We are looking for a crystal among 8 crystals that contain barium whose effective electron mass is 0.474 mₑ, to within 0.010 mₑ. Each candidate is calculated with vdW-DF-cx in SIESTA 5.4.2, one after the other. The crystal structures were relaxed beforehand with PBE, a different method from the one used for these values. We start from the minimum direct gap of each candidate, which earlier calculations provide:

```
candidate            minimum direct gap (eV)
Ba2SrTi3O9 (Amm2)                      2.623
Ba2SrHf3O9 (Cmmm)                      3.773
Ba3Nb2ZnO9 (P-3m1)                     2.972
BaCaHf2O6 (P4/mmm)                     3.855
Ba2SrZr3O9 (Amm2)                      3.356
Ba2SrZr3O9 (P4/mmm)                    3.375
Ba2SrTi3O9 (P4mm)                      2.388
Ba2ZrTiO6 (Pmm2)                       2.722
```

For crystals that contain barium, previous results suggest that the minimum direct gap and the effective electron mass tend to move in opposite directions: a larger minimum direct gap mostly means a smaller effective electron mass. The search makes use of this.

We started with Ba2SrTi3O9 (P4mm), which gives 0.620 mₑ. Since the value is too high, we picked Ba3Nb2ZnO9, which has a larger minimum direct gap of 2.972 eV. The result is 0.876 mₑ. For Ba3Nb2ZnO9 the value went the wrong way, which shows that the minimum direct gap alone does not decide the outcome. Since the value is too high, we picked BaCaHf2O6, which has a larger minimum direct gap of 3.855 eV. The result is 0.480 mₑ. That matches the target of 0.474 mₑ within the tolerance, and the search ends after three runs.